## Searching crystals of three elements for a given Young's modulus

Among 9 crystals of three elements, which one has a Young's modulus of 151.07 GPa to within 10.00 GPa? I find out by calculating candidates one by one with PBEsol, in the unnamed plane-wave code.

The volume per atom of each candidate is known from earlier calculations and is listed below.

| candidate | structure | volume per atom (Å³) |
|---|---|---|
| Al3NiCu | P3m1 | 13.9 |
| TaSN | P4/nmm | 12.6 |
| ThInTe | P4/nmm | 28.4 |
| TaNbC2 | C2/m | 11.0 |
| BaAlGe | P-6m2 | 27.5 |
| ScAl3C3 | P-6m2 | 13.3 |
| Ta3VO10 | P1 | 11.5 |
| Zr3Ti4N7 | C2/m | 10.4 |
| Sc4Al3Ru | Im-3m | 18.0 |

In earlier results for crystals of three elements, crystals with a larger volume per atom mostly had a lower Young's modulus. I rely on this when picking the next candidate. Al3NiCu comes first and gives 214.75 GPa. Since the result lies above the target, I choose a candidate with a larger volume per atom. It is BaAlGe (27.5 Å³), and the result is 86.89 GPa. The result stays under the target, so the next candidate should have a smaller volume per atom. For Sc4Al3Ru, with 18.0 Å³, I get 148.01 GPa. The search is complete after three runs, since this is the crystal sought.